**Share of Se replaced by Te required for a target lattice parameter b of W3MoSe3S5 (Pm)**

The share of Se replaced by Te is sought at which W3MoSe3S5 (Pm) has a lattice parameter b of 3.235 Å within 0.005 Å. Each run is a rev-vdW-DF2 calculation in VASP 6.6.1. Calculations are available only at 0, 33.3, 66.7 and 100 %.

First run: 0 %, with 3.219 Å. The first run sat at one end of the settings and fell short of the target. Only one side is left to search, so 66.7 % comes next, with 3.277 Å.

By a straight line through the last two results, the target lies at about 18 %. Run at the nearest setting, 33.3 %: 3.244 Å. The search ends without a match. Settings 0 % and 33.3 % are neighbours whose results bracket 3.235 Å, yet both fall outside the tolerance. Closest is 33.3 %, at 3.244 Å, and a straight line between the two results meets the target near 21 %.